## Finding the strain along [001] under uniaxial stress at which TiAlCo2 (P4/mmm) reached the maximum zone-centre phonon frequency without LO shift we wanted

What we set out to find was the strain along [001] under uniaxial stress that brought the maximum zone-centre phonon frequency without LO shift of TiAlCo2 (P4/mmm) to 331 cm⁻¹ within 1 cm⁻¹, using SevenNet-0 calculations in SevenNet. Only the settings -2.4, -1.6, -0.8 and 0 % are admissible for the calculations.

At 0 %, the starting point, the calculation gave 322 cm⁻¹.
That first run, at the outermost setting, gave a value that was too low. Nothing lay past it, so we went the other way to -1.6 %, and the result was 339 cm⁻¹.
Joining the last two results with a straight line pointed to about -0.85 % for the target. The run at -0.8 %, the nearest available setting, gave 330 cm⁻¹.
That fell inside the tolerance, and we were done after three runs.